# The maximum atomic spin moment of ZrNbVN3 (Imm2) as a function of biaxial strain in the (001) plane

At which biaxial strain in the (001) plane does the maximum atomic spin moment of ZrNbVN3 (Imm2) come to 0.70 μB, within 0.03 μB? We answer this with calculations using PBEsol in Quantum ESPRESSO. Calculations were possible only at -2.4, -1.6, -0.8 and 0 %.

The search begins at -0.8 %, with a result of 0.40 μB. The value is below the target. With only one run we cannot tell which direction helps, so we try 0 % as well, which gives 0.71 μB. That is close enough to the target of 0.70 μB, and the search stops after two runs. Between the runs, an interpolation gives about -0.026 % for exactly 0.70 μB.